It is to be determined at which biaxial strain in the (001) plane the density of ZrHfO4 (Cmmm) is 6.983 g/cm³, with a tolerance of 0.020 g/cm³. PBE calculations in SIESTA are used for this. Calculations can be carried out only at the following settings: -1.5, 0, +1.5 and +3 %.

A first run was made at -1.5 %, giving 7.283 g/cm³.

Because stretching a crystal usually lowers its density, a value that is too high indicates on which side the next setting should lie. The run is therefore made with 0 %. It gives 7.141 g/cm³.

According to a straight line through the last two points, the target lies at about +1.7 %. A run at the nearest setting, +1.5 %, yielded 6.990 g/cm³.

The result lies within the tolerance of the target, and no further runs are made. In total, three runs were required.